# How to screen crystals that contain oxygen for a target Debye temperature

This search goes through 11 crystals that contain oxygen to find one with a Debye temperature of 460.3 K, within 10.0 K. The Debye temperature is calculated with MACE-MPA-0 in MACE 0.3.16, one candidate at a time. The table below collects the volume per atom for all candidates, known from earlier calculations.

| candidate | structure | volume per atom (Å³) |
|---|---|---|
| Zr4H7O | P-43m | 9.588 |
| MgSn2PbO6 | R3 | 13.351 |
| Hf2TiO6 | Immm | 10.406 |
| Sr3Ni2O5 | Immm | 14.501 |
| SnPbBiSbCl2O4 | Cm | 19.830 |
| BaGaBO4 | Pnma | 13.099 |
| Ba2SrPbO | P4/mmm | 32.148 |
| HgGeO3 | R-3c | 11.359 |
| Sc2FeBiO6 | R3 | 12.788 |
| SrGeO3 | cubic perovskite | 11.447 |
| Sr2HfPbO6 | Fm-3m | 14.865 |

For crystals that contain oxygen, earlier results show a common pattern: when the volume per atom is larger, the Debye temperature is mostly lower. Let's use that to pick candidates.

To start, we calculate BaGaBO4 and obtain 399.8 K. Because the result is too low, we choose Zr4H7O, whose volume per atom of 9.588 Å³ is smaller. Its result is 462.4 K. Here we have found the crystal we wanted, after two runs.